Screening crystals that contain magnesium by minimum direct gap

Target: a minimum direct gap of 1.7 eV, give or take 0.2 eV. Candidates: 12 crystals that contain magnesium. Method: PBE in FLEUR MaX-R8.1, one crystal per run. The crystal structures were relaxed beforehand with PBEsol, a different method from the one used here.

The table lists the known mean atomic mass of each candidate.

| candidate | structure | mean atomic mass (u) |
|---|---|---|
| MgZnSn2O6 | R3 | 42 |
| K2MgH2F2 | I4/mmm | 20 |
| Mg2Zn3Cd3O8 | P3m1 | 44 |
| MgHgSe2 | P3m1 | 96 |
| Mg2ZnCdO4 | C2/m | 36 |
| MgSc2O4 | spinel | 25 |
| MgSe | wurtzite | 52 |
| MgZnS2 | R3m | 38 |
| MgZnGeO3 | P3m1 | 35 |
| MgZnTe2 | P-4m2 | 86 |
| Mg2HfSiO6 | R3 | 35 |
| Mg6SbPN2 | P4/mmm | 33 |

Earlier results on crystals that contain magnesium link the two properties. Where the mean atomic mass is higher, the minimum direct gap is mostly smaller, and this guides which candidate to try.

First candidate: MgZnS2. Its minimum direct gap comes out at 2.5 eV. Too high. So next a crystal with a higher mean atomic mass: MgSe, whose mean atomic mass is 52 u. It gives 2.7 eV. The result for MgSe moved away from the target, against the rule of thumb. So the mean atomic mass is not all that counts. The search goes on. Since that is too high, we pick a crystal with a higher mean atomic mass, namely MgZnTe2 at 86 u. It gives 1.6 eV. This is the crystal that was sought, with a value matching 1.7 eV.